Screening crystals of four elements for a specified shear modulus

To find which of 9 crystals of four elements reaches a shear modulus of 32.25 GPa within 5.00 GPa, the shear modulus is calculated for one candidate after another with PET-MAD-S 1.6 in UPET.

Earlier calculations give the mean nearest-neighbour distance of each candidate:

```
candidate    structure  mean nearest-neighbour distance (Å)
GeSnTeS         P4/mmm                                2.943
Cs2LiAsBr6      P4/mmm                                2.851
ScAlIn2N4         P3m1                                2.037
YSc2Al3N6         P2/m                                2.053
ZrTiNb4Si12         P2                                2.556
Sc2Nb2CN3         R-3m                                2.209
CdCu2SnTe4        Aem2                                2.622
Pb8Te4Se3S      I4/mmm                                3.122
Al5InSbAs5          Pm                                2.495
```

Trend from earlier results, limited to crystals of four elements: larger mean nearest-neighbour distance, mostly lower shear modulus. Candidates are picked accordingly.

1. First calculated: ScAlIn2N4, at 59.97 GPa.
2. The value is above the target, so Sc2Nb2CN3 comes next. Its mean nearest-neighbour distance, 2.209 Å, is larger, and its result is 134.99 GPa.
3. Sc2Nb2CN3 does not follow the rule of thumb: its result moved away from the target. Other factors besides mean nearest-neighbour distance play a part. Since the value is above the target, a candidate with a larger mean nearest-neighbour distance follows: GeSnTeS, at 2.943 Å. Result: 29.72 GPa.

This is the crystal sought, and the search ends.